Target formation energy: candidates among crystals that contain tungsten

Using VASP with r2SCAN, we calculate the formation energy of 15 crystals that contain tungsten one by one until one comes to -1.77 eV/atom, within 0.10 eV/atom.

The table lists the mean nearest-neighbour distance for each candidate, taken from earlier calculations.

```
candidate,mean nearest-neighbour distance (Å)
HfTaWN3 (P3m1),2.20
TaWO4 (Cmmm),1.99
TiTaWN3 (Pm),2.16
Ru2W3Mo (Amm2),2.70
Re7W3 (P3m1),2.72
Li2WSnO6 (R3),1.94
NbW2Si5Sn (Cm),2.63
ZnCdW2Se8 (P2),2.50
KCaNbWO6 (F-43m),2.13
IrRu5WMo (Amm2),2.68
Ta2PtW (P4/mmm),2.79
NiWPb2O6 (Fm-3m),2.12
TiWC (P3m1),2.12
Ti2NbWSi4 (Pmm2),2.60
HfNbW2Si4 (Pmm2),2.57
```

Candidates are chosen using a trend seen in earlier results for crystals that contain tungsten. Those with a larger mean nearest-neighbour distance mostly show a higher formation energy.

1. First, HfTaWN3: the result is -0.92 eV/atom.
2. This is too high, so the next candidate has a smaller mean nearest-neighbour distance: Li2WSnO6, with 1.94 Å. It gives -2.24 eV/atom.
3. The straight line through the last two results reaches the target at a mean nearest-neighbour distance of about 2.03 Å. Next is TaWO4, whose mean nearest-neighbour distance of 1.99 Å is nearest, and the result is -2.39 eV/atom.
4. Contrary to the rule of thumb, the result for TaWO4 is further from the target. So the mean nearest-neighbour distance does not fully determine the outcome. The search goes on. Since the value is below the target, we turn to TiTaWN3, with a larger mean nearest-neighbour distance of 2.16 Å. It returns -1.24 eV/atom.
5. Since the value is above the target, we turn to NiWPb2O6, with a smaller mean nearest-neighbour distance of 2.12 Å. It returns -1.72 eV/atom.

This crystal falls within the tolerance and is therefore the match. The search took five runs.